In this example, the question is which of 11 crystals of four elements has a formation energy of −2.914 eV/atom, within 0.100 eV/atom. We calculate the formation energy for one candidate at a time, using r2SCAN in the unnamed code.

The table below collects the volume per atom for all candidates, known from earlier calculations.

```
candidate   structure  volume per atom (Å³)
CdWPb2O6         Imm2                  14.9
TiSiN2O            Cc                  14.0
Mg2CdHgTe4       P3m1                  34.6
TiIrRuW          P4mm                  15.0
CdGeCO           P3m1                  15.3
NiCuPdSn         Pmmm                  14.2
NiPdSiGe         P2_1                  14.2
NaHf2FeO6        Amm2                  13.7
YV2AlO8           I-4                  10.5
LuYAl4C4         P4/m                  15.0
Ga2In2As3N        R3m                  22.2
```

For crystals of four elements, earlier results show a common pattern: when the volume per atom is larger, the formation energy is mostly higher as well. Let's use that to pick candidates.

Starting with CdGeCO, the calculation yields 0.428 eV/atom. The value lies above the target. A crystal with a smaller volume per atom is therefore next: YV2AlO8, whose volume per atom is 10.5 Å³. It gives −2.864 eV/atom. That value is close enough to the target of −2.914 eV/atom, and this crystal is the one the search was after. It took two runs.